Goal: find the share of Ga replaced by Al at which the lattice parameter c of GaN (wurtzite) reaches 5.153 Å, within 0.010 Å. Calculated with WC in SIESTA. The available settings are 0, 33.3, 50, 83.3 and 100 %. Nothing in between can be run.

Initial setting 83.3 %. Got 5.046 Å. Value too low so far. Direction unknown, so tried 50 %. Got 5.118 Å.

From a straight line through the last two results: about 34 %. Nearest setting, 33.3 %, gives 5.151 Å. The result is within the tolerance. The search is finished after three runs.